Aim: find the biaxial strain in the (001) plane at which CsPbCl3 (cubic perovskite) has a band gap of 2.416 eV, within 0.008 eV. The runs use r2SCAN in GPAW 26.7.0. Worth bearing in mind that runs are limited to -1, -0.5, 0, +0.5 and +1 %.

The first run, at 0 %, gives 2.375 eV. The result falls short of the target, but one run alone says nothing about the direction, so +1 % is tried next and gives 2.415 eV. That is near enough to 2.416 eV. Search finished after two runs.